# Locating the biaxial strain in the (0001) plane at which Al2O3 (R-3c) attains a given band gap

Using CP2K 2026.2 with PBE, we determine the biaxial strain in the (0001) plane at which the band gap of Al2O3 (R-3c) comes to 6.06 eV, allowing a tolerance of 0.03 eV. Runs are limited to -3.6, -2.4, -1.2 and 0 %, and no intermediate settings are available.

Starting at 0 %, we obtain 5.85 eV. At the extreme setting used first, the value was too low. Settings on one side are therefore the only ones left, and -1.2 % was tried next. It gave 6.07 eV. The deviation from the target is now within the tolerance. In all, two runs were made.